**Finding a suitable Debye temperature among crystals of space group P3m1**

Which of 14 crystals of space group P3m1 has a Debye temperature of 1002.39 K, within 30.00 K? The Debye temperature was calculated for one candidate at a time with PBEsol in the unnamed plane-wave code. The table below lists the mean atomic mass of each candidate, which is already known.

| candidate | mean atomic mass (u) |
|---|---|
| NbMo3CN3 | 54.35 |
| AlInAsP | 61.92 |
| NbSi3C4 | 28.15 |
| ZrMo3CN3 | 54.14 |
| HfTiNbN3 | 60.21 |
| Si2Ge3C | 47.68 |
| SiGe2Pb3 | 132.49 |
| TiMo3CN3 | 48.72 |
| Si4SnC5 | 29.11 |
| SiGe2Sn3 | 88.25 |
| Si4GeC5 | 24.50 |
| GaIn5Sb6 | 114.53 |
| TaNb3CN3 | 64.21 |
| MgZn2O3 | 33.84 |

In earlier results for crystals of space group P3m1, crystals with a higher mean atomic mass have mostly shown a lower Debye temperature. This observation is used to choose among the candidates. The search begins with TaNb3CN3, which gives 372.75 K. To raise the result, a candidate with a lower mean atomic mass is needed. Si4GeC5, at 24.50 u, gives 1015.59 K. This crystal meets the target within the tolerance and is the one sought.